Matching a target electron affinity within films with (11-20) faces that contain nitrogen

Target: an electron affinity of 3.7 eV, within 0.1 eV. Candidates: 11 films with (11-20) faces that contain nitrogen. I calculate them one by one with r2SCAN, in GPAW.

Earlier calculations give the band gap of each candidate:

```
candidate,crystal structure,film,band gap (eV)
InAlN2(11-20),R3m,9.9 Å,1.2
Al2PN(11-20),P3m1,5.2 Å,1.9
KNO3(11-20),R3m,5.5 Å,3.9
MgGeN2(11-20),R3m,9.6 Å,1.1
Al4PN3(11-20),P3m1,8.2 Å,1.4
InN(11-20),wurtzite,5.4 Å,0.6
MgSiN2(11-20),R-3m,5.7 Å,2.8
CdSiSbN(11-20),P3m1,9.8 Å,1.0
ZnSiN2(11-20),P3m1,9.1 Å,1.4
NaTaN2(11-20),R-3m,9.3 Å,1.9
AlBSbN(11-20),P3m1,6.8 Å,0.6
```

Previous results for films with (11-20) faces that contain nitrogen link band gap and electron affinity. Those with a larger band gap mostly have a smaller electron affinity, and I choose on that basis. First candidate: MgSiN2(11-20). Result: 2.1 eV. Too low a result was obtained, and the next candidate, CdSiSbN(11-20), was picked for its smaller band gap of 1.0 eV. Its result is 3.9 eV. The last two results, joined by a straight line, point to a band gap of about 1.2 eV. I pick InAlN2(11-20), at 1.2 eV, and get 4.1 eV. The result for InAlN2(11-20) moved away from the target, against the rule of thumb. So the band gap is not all that counts. I continue. We are above the target, so we go to Al2PN(11-20), whose band gap of 1.9 eV is larger. This gives 3.7 eV. The search ends with Al2PN(11-20): 3.7 eV.